At which biaxial strain in its plane does the ionisation energy of WMoTe4 (single layer) reach 4.870 eV, within 0.007 eV? PBE calculations in GPAW answer this. The entries for this crystal cover -1.6, -0.8, 0, +0.8 and +1.6 % and no other settings.

Starting at 0 %, the run gives 4.795 eV.

The value lies below the target, and a probe at +0.8 % follows to find the direction. It returns 4.831 eV.

A linear estimate through the last two points gives about +1.67 %, so the next run is at +1.6 %. It yields 4.870 eV.

This is within the tolerance of the target, and the search ends after three runs.